This section searches 9 films that contain selenium for an electron affinity of 4.7 eV, with a tolerance of 0.1 eV. The calculations use PBE+D3 in CP2K and proceed candidate by candidate. The structures used here come from an earlier relaxation with PBE.

The table below lists the band gap of each candidate, as known from earlier calculations.

| candidate | crystal structure | film | band gap (eV) |
|---|---|---|---|
| Zn3Te2Se(10-10) | – | 11 Å, Se at the surface | 1.39 |
| BaSe(110) | rock salt | 9.4 Å | 1.94 |
| InCuSe2(110) | I-42d | 4.2 Å | 1.19 |
| ZnCdTeSe(11-20) | R3m | 8.8 Å | 1.48 |
| ZnIn2Se4(101) | I-42m | 10.5 Å | 0.99 |
| Si5Se2O8(001) | – | 9 Å, Se at the surface | 2.37 |
| Bi3SbTe5Se(010) | Cm | 4.3 Å | 1.47 |
| BaSeS(010) | Cc | 4.9 Å | 1.56 |
| Cd3HgSe2S2(010) | Cm | 8.6 Å | 1.38 |

Among films that contain selenium, a larger band gap has in earlier results mostly gone together with a smaller electron affinity. The search draws on this tendency.

The search starts with Cd3HgSe2S2(010). The result is 4.4 eV. Too low a result points to a crystal with a smaller band gap. The choice is InCuSe2(110), with 1.19 eV. It yields 4.0 eV. For InCuSe2(110), the value moved the wrong way. So the band gap does not decide the matter alone. The search proceeds. Since the value is too low, the next candidate should have a smaller band gap. For ZnIn2Se4(101) (0.99 eV), the result is 4.7 eV. This value is close enough to the target of 4.7 eV. The search among the crystals ends here.